### Screening crystals that contain titanium for a target longitudinal speed of sound

Among 10 crystals that contain titanium, we want one with a longitudinal speed of sound of 5.785 km/s, accepting a deviation of up to 0.100 km/s. The candidates are run one by one with SevenNet-0 in SevenNet. The candidates and their known mean atomic mass are listed in the table.

```
candidate    structure  mean atomic mass (u)
Ba2TiPbO6         P4mm                    63
Ca2TiRuO6        Fm-3m                    33
TiTaNbC3         P-3m1                    60
K2TiTeO6          Amm2                    35
TiTa2Al9          C2/m                    54
Ti2NiPtGe2       P-4m2                    82
Zr3Ti2NbN6        C2/m                    46
LaTiSO2         P4/mmm                    50
Ti4Ni3PtGe4      P-43m                    71
Ti2INF2           Pmmm                    46
```

Among crystals that contain titanium, a higher mean atomic mass has mostly gone together with a lower longitudinal speed of sound in earlier results. That trend helps decide which candidate to try next.

We started with Ti4Ni3PtGe4, which gives 4.913 km/s.

Since the value is too low, we picked TiTaNbC3, which has a lower mean atomic mass of 60 u. The result is 7.096 km/s.

Drawing a straight line through the last two results, we expect the target at a mean atomic mass of roughly 67 u. Ba2TiPbO6, with 63 u, is the nearest remaining candidate and gives 5.121 km/s.

The search has ended without a match. Taken together, the results so far and the rule that guided the search place the wanted crystal at mean atomic mass between 60 u and 63 u, but none of the untried candidates falls in that range. The nearest result came from Ba2TiPbO6, at 5.121 km/s.